# Searching nitrogen-doped crystals for a chosen gap between filled and empty levels

We look for a crystal with a gap between filled and empty levels of 0.550 eV within 0.040 eV among 10 nitrogen-doped crystals. Each candidate gets its own PBE calculation in VASP.

We start from the change in volume per atom of the candidates, which earlier calculations provide and the following table shows.

```
candidate   crystal structure                     defect  change in volume (%)
ZnS               zinc blende  N-doped, cell of 32 atoms                 -3.20
TeO2                 P4_32_12  N-doped, cell of 24 atoms                  0.19
Mg3Zn2CdO6               P3m1  N-doped, cell of 36 atoms                 -0.33
GaInCdO4                 Imma  N-doped, cell of 28 atoms                  0.38
HfSi2SnO8                Cmm2  N-doped, cell of 24 atoms                  0.36
LiNbMnO4               P4_322  N-doped, cell of 28 atoms                 -1.03
HfTiO4                  I-4m2  N-doped, cell of 30 atoms                  0.40
ScTa2AlO8                Imm2  N-doped, cell of 36 atoms                  0.53
ZrHf2TiO8                  Pm  N-doped, cell of 24 atoms                  0.91
GeSnTeS                   R3m  N-doped, cell of 28 atoms                 -3.59
```

We let earlier results guide the choice: for nitrogen-doped crystals, the gap between filled and empty levels is mostly larger where the change in volume per atom is larger.

The first candidate is N-doped LiNbMnO4, and its gap between filled and empty levels comes out as 0.059 eV.

That is too low, so we take a crystal with a larger change in volume per atom: N-doped ScTa2AlO8, with 0.53 %. It gives 0.554 eV.

With this the target 0.550 eV is reached, and this crystal is our answer. The search uses two runs.